Target: a Poisson's ratio of 0.303 (tolerance 0.002) for GaCuO2 (R-3m), to be reached by adjusting the share of Ga replaced by Al. Method PBEsol, code VASP. Runs are possible at 0, 33.3, 66.7 and 100 % only.

At 33.3 %, the result is 0.325. The value is too high, and a single point gives no direction. A second run at 100 % gives 0.303. This is within the tolerance, and the search ends after two runs.